Calculations with PBE+D3(BJ) in VASP seek the biaxial strain in the (0001) plane at which the strain normal to the plane of W4Se5S3 (P3m1) equals -0.7 %, within 0.1 %. Calculations are available only at -2, -1, +1 and +2 %.

The search starts at -2 %. This gives 0.7 %. So far the value was too high. The search moved to -1 % because a crystal that is stretched in a plane usually gets thinner across it. This run gave 0.4 %.

By a linear estimate, the target lies at about +2.7 %. The run is made at +2 %, the nearest possible setting. It yields -0.7 %. The result lies within the tolerance. No further runs were needed.

The runs are collected in the table below. They are listed in the order in which they were carried out.

| strain (%) | normal strain (%) |
|---|---|
| -2 | 0.7 |
| -1 | 0.4 |
| 2 | -0.7 |